For Si3Sb4 (P6_3/m), we look for the strain along [1-100] under uniaxial stress that gives a density of 4.285 g/cm³ within 0.006 g/cm³. Each run is a calculation with PBEsol in VASP 6.6.1. Calculations can be carried out only at the following settings: -3, -1.5, 0, +1.5 and +3 %.

Starting at 0 %, the value comes out as 4.311 g/cm³. Because the current value is too high and stretching a crystal usually lowers its density, the setting is moved accordingly. The run at +1.5 % gives 4.284 g/cm³. This result lies within the tolerance of the target, and the search ends here.